This search examines 17 crystals of four elements for a minimum direct gap of 5.16 eV, with a tolerance of 0.20 eV. Each candidate is calculated individually with r2SCAN+rVV10, using VASP. All structures were first relaxed using r2SCAN, and the present calculations were performed on these relaxed structures.

For all candidates, the mean atomic mass is available in advance, as shown below.

```
candidate	mean atomic mass (u)
La2AlBiO6 (C2/m)	60.98
ZrSi2GeO8 (P3m1)	29.00
LuYSi2O7 (C2/m)	39.28
HfMoN2O2 (C2/m)	55.74
ZrGe3Sn2O9 (Cmmm)	46.03
ZrSnPb2O6 (P4/mmm)	72.03
KLaSn2O6 (Fm-3m)	51.14
TiSi2GeO8 (P3)	25.39
CdSiAsP (I2_12_12_1)	61.60
KLaHf2O6 (Amm2)	63.10
Y2Sc2InN5 (Immm)	45.26
AlIn2SbP2 (Imm2)	73.39
BaAg2SnS4 (I222)	75.00
CsLaSb2O7 (P4/mmm)	57.03
Cd5TeSe2S2 (I-4m2)	91.17
Al3BiSbAs (P3m1)	81.10
BaSr2Ge3O9 (P4/mmm)	44.96
```

The choice of candidates is guided by earlier results for crystals of four elements, in which a higher mean atomic mass mostly accompanies a smaller minimum direct gap.

Starting with Cd5TeSe2S2, one obtains a minimum direct gap of 0.87 eV. As the result falls short of the target, the next candidate should have a lower mean atomic mass. BaSr2Ge3O9, at 44.96 u, is chosen and yields 1.07 eV. This is too low, so a crystal with a lower mean atomic mass is taken next. The choice is TiSi2GeO8, with a mean atomic mass of 25.39 u, and it gives 4.97 eV. This crystal therefore meets the target of 5.16 eV, and the search concludes after three runs.